The task is to find the biaxial strain in the (100) plane at which the mean nearest-neighbour distance of SiS2 (Ibam) reaches 2.138 Å, to within 0.001 Å. Calculations with MACE-MPA-0+D3(BJ) in MACE 0.3.16 are used to answer it. Only the settings -2.4, -1.2, 0, +1.2 and +2.4 % are available for calculation.

A first calculation at 0 % yields 2.141 Å. The result stands too high, and stretching a crystal usually moves its atoms apart. On that basis -1.2 % is chosen next and gives 2.137 Å. This is within tolerance of the target, so the search ends after two runs.